The aim here is to find the pressure at which the lattice parameter c of LuYTa2O8 (P2) reaches 5.2091 Å, within 0.0020 Å. Calculations with PBEsol in VASP provide the answer. Because runs can only be performed at 0, 1.5, 3 and 4.5 GPa, the question comes down to choosing among these settings.

Starting at 0 GPa, the calculation returns 5.2435 Å. It is known that pressure usually shortens the lattice parameters. Since the value found so far is too high, the search shifts accordingly to 3 GPa, where the result is 5.2202 Å.

On a linear estimate, the target lies at about 4.4 GPa. The nearest setting that can be used is 4.5 GPa, and it gives 5.2078 Å. That is within the tolerance, so the search ends there, after three runs.